Screening crystals of space group C2 by minimum direct gap

I look among 13 crystals of space group C2 for one with a minimum direct gap of 1.2 eV within 0.1 eV, calculating each candidate in turn with PBEsol in VASP 6.6.1.

The formation energy of each candidate is known from earlier calculations and is listed below.

```
candidate    formation energy (eV/atom)
Ga2Cu2TeS3                        -0.49
Si3Sn3N8                          -0.44
Al3InAs2P2                        -0.42
Y4N3F3                            -2.54
Cu6HS2Cl                          -0.13
Y2ScIn3N6                         -0.88
In2Au2S3O3                        -0.54
YScSi2O7                          -3.31
Al3InCd2Se8                       -0.71
Zn6TeSe3S2                        -0.65
GaPSe2S2                          -0.34
Sc2GaInB2N6                       -0.74
Si3Ge3N8                          -0.67
```

My choice was guided by earlier results for crystals of space group C2. In these, a higher formation energy mostly comes with a smaller minimum direct gap.

The first candidate is In2Au2S3O3, with a minimum direct gap of 0.9 eV. That is too low, so I take a crystal with a lower formation energy next: Al3InCd2Se8, with -0.71 eV/atom. It gives 1.6 eV. Too high, so next comes Zn6TeSe3S2 with a higher formation energy of -0.65 eV/atom, giving 1.3 eV. It matches the target of 1.2 eV, so the search ends with this crystal.